## How to find the biaxial strain in the (0001) plane that gives MoTeSe (P-3m1) a wanted band gap

We want to find the biaxial strain in the (0001) plane at which MoTeSe (P-3m1) has a band gap of 0.48 eV, allowing 0.01 eV either way. Each run is a calculation with r2SCAN in GPAW 26.7.0. Before these calculations, the crystal structures had been relaxed with a different method, PBE+D3(BJ). Runs are available at -3.6, -2.4, -1.2 and 0 % and at no other settings.

To begin, we try 0 %. The result is 0.44 eV. The value from the first run, made at the end of the range, is too low. The remaining settings all lie on one side, so -2.4 % comes next. It yields 0.53 eV.

From a linear estimate through the last two runs we get about -1.1 %, so we run at the nearest available setting, -1.2 %. It gives 0.48 eV. This is within the tolerance of the target, so the search ends here after three runs.